The task: find the biaxial strain in the (110) plane at which PbO (P4/nmm) has a band gap of 2.3 eV, give or take 0.1 eV. Calculations with mTASK, run in VASP, will answer it. These calculations start from structures that had already been relaxed with r2SCAN+rVV10. Keep in mind that runs can only be done at the following settings: -1.5, 0, +1.5 and +3 %.

At 0 %, the first run comes out at 2.5 eV.

This value is above the target, and one point alone does not show the direction to move. A second run at −1.5 % gives 2.3 eV.

Since this lies within the tolerance, no further runs are needed.